This section searches 8 crystals that contain nitrogen for a band gap of 3.4 eV, with a tolerance of 0.1 eV. The band gap is calculated for each candidate in turn, with AM05 in VASP 6.6.1. Structural relaxation was done beforehand with PBEsol, a different method from that of the calculations themselves.

For each candidate, the mean atomic mass is already known:

| candidate | structure | mean atomic mass (u) |
|---|---|---|
| TiW3N4 | P3m1 | 81.9 |
| CrMoN2 | Cm | 44.0 |
| Al2GaIn2N5 | Imm2 | 42.3 |
| HfSi5N8 | I-4 | 30.8 |
| ZnN2O6 | Pa-3 | 21.0 |
| Si3Pb3N8 | C2 | 58.4 |
| GaInN2 | P3m1 | 53.1 |
| Sr2IN | R-3m | 79.0 |

Earlier results for crystals that contain nitrogen show that those with a higher mean atomic mass mostly have a smaller band gap. This guides the choice of the next candidate.

1. The calculation for CrMoN2, the first candidate, gives 0.0 eV.
2. The value falls short of the target. Next is ZnN2O6, which has a lower mean atomic mass (21.0 u), and it gives 3.4 eV.

This is the crystal the search was looking for, found after two runs.